Among 16 crystals that contain nickel, we look for one whose density is 9.169 g/cm³, give or take 0.400 g/cm³, using SevenNet-l3i5 in SevenNet to calculate one candidate after another.

For each candidate, the table below gives its mean atomic mass, which is known beforehand.

```json
[
  {"candidate": "NiPtGe2", "structure": "Pmn2_1", "mean atomic mass (u)": 99.76},
  {"candidate": "Ni3IrSi4", "structure": "Pmc2_1", "mean atomic mass (u)": 60.08},
  {"candidate": "GdNi5", "structure": "P6/mmm", "mean atomic mass (u)": 75.12},
  {"candidate": "NiIrSi4", "structure": "R-3m", "mean atomic mass (u)": 60.54},
  {"candidate": "FeCoNiPd", "structure": "P2/m", "mean atomic mass (u)": 69.97},
  {"candidate": "FeNiW4B4", "structure": "C2/m", "mean atomic mass (u)": 89.31},
  {"candidate": "Ni2SnBi", "structure": "P-6m2", "mean atomic mass (u)": 111.27},
  {"candidate": "CoNi3W8", "structure": "Pm-3m", "mean atomic mass (u)": 142.14},
  {"candidate": "Co2Ni2RuSi10", "structure": "R3m", "mean atomic mass (u)": 41.14},
  {"candidate": "MnCoNiPt", "structure": "Pmm2", "mean atomic mass (u)": 91.91},
  {"candidate": "TiAl2Ni", "structure": "P3m1", "mean atomic mass (u)": 40.13},
  {"candidate": "TiNiGe", "structure": "half-Heusler", "mean atomic mass (u)": 59.73},
  {"candidate": "Fe2CoNi2", "structure": "P4/m", "mean atomic mass (u)": 57.60},
  {"candidate": "Mg3NiSi2O8", "structure": "Pmc2_1", "mean atomic mass (u)": 22.55},
  {"candidate": "Mn3Ni3BiP2", "structure": "P-6", "mean atomic mass (u)": 67.98},
  {"candidate": "Fe5Co4Ni", "structure": "P4/mmm", "mean atomic mass (u)": 57.36}
]
```

Earlier results for crystals that contain nickel show that those with a higher mean atomic mass mostly have a higher density. This guides the choice of the next candidate. The search starts with Mn3Ni3BiP2, whose density turns out to be 8.401 g/cm³. The result is too low. Aiming higher, we pick a candidate with a higher mean atomic mass, namely FeCoNiPd with 69.97 u, and obtain 9.413 g/cm³. This is the crystal the search was looking for, found after two runs.